To see at which pressure In3SbP2 (I-4m2) attains a mean nearest-neighbour distance of 2.6481 Å, within 0.0030 Å, we run a sequence of calculations with SevenNet-l3i5 in SevenNet 0.13.0. We should keep in mind that runs can only be made at the following settings: 0, 1.5, 3 and 4.5 GPa.

A first run at 1.5 GPa yields 2.6228 Å. The value so far is too low. Since pressure usually brings the atoms closer together, the next setting should lie on the side this indicates, and so we take 0 GPa, which gives 2.6493 Å. With this the target of 2.6481 Å is reached within the tolerance, and the search ends after two runs. Between the runs, by interpolation, precisely 2.6481 Å corresponds to about 0.07 GPa.